### Screening crystals of space group P-6 for a target transverse speed of sound

Among 9 crystals of space group P-6, one with a transverse speed of sound of 4.649 km/s, within 0.090 km/s, is sought. Calculations use PET-MAD-S 1.6 in UPET 0.3.1, one candidate per run.

The table gives the known mean atomic mass of every candidate.

```
candidate,mean atomic mass (u)
TaNbVN3,61.14
Ta2NbV3N6,57.64
Ca3Ag3AsP2,64.52
GaPt6SiGe,148.99
Hf3Rh3Si2Ge,108.11
Pd6SiGe2,90.21
Ca3Ag3SbP2,69.73
ZrWN2,75.77
Ca3Ag3BiP2,79.42
```

Among crystals of space group P-6, a higher mean atomic mass has mostly gone with a lower transverse speed of sound in earlier results. The search uses this to choose candidates.

1. GaPt6SiGe is calculated first and gives 1.395 km/s.
2. The value is too low. Ta2NbV3N6, whose mean atomic mass is lower at 57.64 u, gives 4.595 km/s.

The target is met within the tolerance, and this crystal ends the search.